# Crystals of space group I-4m2: search for a crystal with the required elastic constant C11

The task was to find which of 8 crystals of space group I-4m2 has an elastic constant C11 of 125 GPa, within 10 GPa. The elastic constant C11 was calculated for one candidate at a time with GFN1-xTB in tblite. From earlier calculations, the mean nearest-neighbour distance was available for every candidate:

```
candidate,mean nearest-neighbour distance (Å)
Al2InAs2P,2.43
Al2InP3,2.44
Al3As2P,2.40
Be4CdTe5,2.45
Si4GeC5,1.94
Si4PbC5,1.96
Si4SnC5,1.94
TaSi4Ge5,2.44
```

The choice was guided by earlier results for crystals of space group I-4m2, among which a larger mean nearest-neighbour distance mostly went with a lower elastic constant C11. A first calculation for Si4GeC5 returned 396 GPa. Too high. The next candidate, Al2InAs2P, had a larger mean nearest-neighbour distance (2.43 Å) and gave 101 GPa. Drawing a straight line through the last two points gave a mean nearest-neighbour distance of about 2.39 Å. Al3As2P, with 2.40 Å, was nearest among those left and yielded 118 GPa. This crystal fulfilled the target, 125 GPa, and the search ended after three runs.